Which share of Mg replaced by Zn gives MgO (rock salt) the desired lattice parameter a

The goal is a lattice parameter a of 4.176 Å for MgO (rock salt), within 0.002 Å. We vary the share of Mg replaced by Zn and calculate with LDA in GPAW. Calculations are available only at 0, 25, 50, 75 and 100 %.

The first run, at 0 %, gives 4.163 Å. The search began at an end of the available settings. That result falls short of the target. The next candidate is 50 %, on the only side left. It yields 4.186 Å. A straight line through the last two runs reaches the target at about 28 %. The nearest available setting is 25 %. It gives 4.175 Å. The target is reached within the tolerance. In total, three runs were made.